**Biaxial strain in the (001) plane and the maximum zone-centre phonon frequency without LO shift of Al3SbAs2 (Imm2)**

At which biaxial strain in the (001) plane does Al3SbAs2 (Imm2) reach a maximum zone-centre phonon frequency without LO shift of 354.92 cm⁻¹, to within 0.90 cm⁻¹? This is settled by PBEsol calculations run in VASP. Available settings for the runs: -2, -1, 0, +1 and +2 %, and no others.

Run 1, at +2 %, comes out at 341.84 cm⁻¹. Undershoot on run one, taken at the limit of the settings. Moving inward to 0 %, the value is 350.46 cm⁻¹.

From the last two runs, a linear estimate gives roughly -1.0 %. The closest setting that can be run is -1 %, and it yields 354.81 cm⁻¹. That is within tolerance, so the search stops here.